At which biaxial strain in the (0001) plane does the mean nearest-neighbour distance of AlN (wurtzite) reach 1.888 Å, give or take 0.001 Å? Calculations with PET-MAD-S 1.6 in UPET can answer that. The possible settings are 0, +1.2, +2.4 and +3.6 %. Runs at other values are not an option.

The search opens at +3.6 %, with a result of 1.910 Å.
The value so far is too high. Since stretching a crystal usually moves its atoms apart, the next setting to try is +1.2 %, which gives 1.902 Å.
This is closer, but not there yet. The next run goes further, to 0 %, and gives 1.888 Å.
That is close enough, and the search ends.